**Reaching a chosen density in HfSiC2 (P6_3mc) by adjusting biaxial strain in the (0001) plane**

The question here concerns HfSiC2 (P6_3mc): what biaxial strain in the (0001) plane brings its density to 7.43 g/cm³, give or take 0.01 g/cm³? Calculations with LDA, carried out in GPAW 26.7.0, provide the answer. A run is possible at each of 0, +0.5, +1 and +1.5 %, and these are the only settings we can use.

At 0 %, the initial run gives a value of 7.54 g/cm³.

The result up to this point is too high. It is known that stretching a crystal usually lowers its density, so the setting has to be shifted accordingly, and with +1 % the calculation gives 7.43 g/cm³. Since this is within the tolerance, no further runs are needed, and the search ends after two runs.